Defect formation energy among point defects in crystals that contain nitrogen

Our aim was to find a candidate among 9 point defects in crystals that contain nitrogen with a defect formation energy within 0.3 eV of 6.9 eV. The calculations were done one crystal at a time in MACE with MACE-MPA-0+D3(BJ). Earlier calculations give us the outward shift of the neighbours of each candidate, listed in the following table.

| candidate | crystal structure | defect | mean outward shift of neighbours (Å) |
|---|---|---|---|
| SiGe5N8 | I-4 | N vacancy (next to 2 Ge and 1 Si), cell of 27 atoms | -0.049 |
| Al2GaInN4 | Pmm2 | Ga vacancy, cell of 31 atoms | 0.128 |
| Cu3N | ReO3 type | N vacancy, cell of 31 atoms | -0.119 |
| Sc3InN4 | Pmmm | In vacancy, cell of 31 atoms | 0.065 |
| ZnGeN2 | R3m | Zn vacancy, −0.8% biaxial strain in the (0001) plane, cell of 27 atoms | -0.028 |
| BN | – | B vacancy, sheet, cell of 31 atoms | 0.059 |
| Al2Ga3InN6 | Cm | Al vacancy (site 1 of 2), cell of 35 atoms | 0.338 |
| Si4GeSnN8 | Pm | N vacancy (site 7 of 8), cell of 27 atoms | 0.003 |
| YSc2InN4 | P4mm | In vacancy, cell of 31 atoms | 0.113 |

Earlier results for point defects in crystals that contain nitrogen show that those with a larger outward shift of the neighbours mostly have a higher defect formation energy. We used this to guide which candidate to try.

We started with the N vacancy in SiGe5N8, which gives 2.8 eV. The result is too low. The Ga vacancy in Al2GaInN4, with an outward shift of the neighbours of 0.128 Å, is a candidate with a larger outward shift of the neighbours, and it gives 7.5 eV. A linear estimate based on the last two results gives an outward shift of the neighbours of about 0.105 Å. Of the remaining crystals, the In vacancy in YSc2InN4 is closest at 0.113 Å, and its result is 3.0 eV. We made three runs in total and did not find the crystal we were after. From what we have seen so far, and following the rule that guided the search, its outward shift of the neighbours should be somewhere between 0.113 Å and 0.128 Å. Unfortunately, no candidate we have not tried yet lies between those two values. The best we managed was 7.5 eV, for the Ga vacancy in Al2GaInN4.